The task is to find the pressure that puts the volume per atom of MgZnSn2O6 (R3) at 11.129 Å³, with a tolerance of 0.030 Å³. We calculate with PBEsol, using Quantum ESPRESSO. The available settings are 0, 2, 4, 6 and 8 GPa. There are no runs at any other setting.

First run, at 0 GPa: 11.391 Å³. Current value: too high. The physics says that pressure lowers the volume per atom, so the next setting is 2 GPa, and it yields 11.249 Å³. A linear estimate from the last two runs gives about 3.7 GPa. The closest available setting is 4 GPa, and it gives 11.117 Å³. That is close enough to 11.129 Å³, within the tolerance, so the search ends after three runs.